## Selecting a crystal from crystals of space group P-6m2 by its mean nearest-neighbour distance

In this protocol the mean nearest-neighbour distance of 14 crystals of space group P-6m2 is calculated one crystal after the other with PET-MAD-S 1.6 in UPET until one of them reaches 2.772 Å within 0.030 Å.

To guide the search, we use the mean atomic mass, which is known for each candidate and is shown below.

```
candidate,mean atomic mass (u)
Zr2NbN3,53
Ca2Y2Bi2C,98
ScHfN2F,54
Ba2AuPtAs2,136
Al2In3Ag3,90
SiGe,50
Lu2ScGaO6,56
ZrMoCS,58
HfVN2,64
Au2SnBi,180
TaNbB2,74
Y4P2Se3,73
Ti12GaIn2Sn,62
TiAl2Ag,52
```

For crystals of space group P-6m2, earlier results indicate that a higher mean atomic mass mostly comes with a larger mean nearest-neighbour distance, so the next candidate is picked accordingly. The calculation for Ba2AuPtAs2, the first candidate, yields 2.852 Å. The result is above the target, so we continue with Ca2Y2Bi2C, a candidate with a lower mean atomic mass (98 u), and obtain 2.793 Å. The crystal therefore matches the target within the tolerance and is the one the search was looking for.